At what biaxial strain in the (001) plane does FePt3 (P4/mmm) reach a mean nearest-neighbour distance of 2.753 Å, within 0.001 Å? To find out, I run calculations with CHGNet 0.3.0 in the chgnet package. For reference, the settings that can be run are 0, +0.75, +1.5 and +2.25 %. Values in between cannot be computed directly.

At +2.25 % the result is 2.735 Å. Only one direction is open now. The first run used the setting at the edge of the range and fell short, so the next run uses +1.5 %. Its result is 2.741 Å. From the last two runs, a linear estimate gives 0.00 %. The closest setting available is 0 %, and it gives 2.753 Å. This meets the target of 2.753 Å within the tolerance, which ends the search.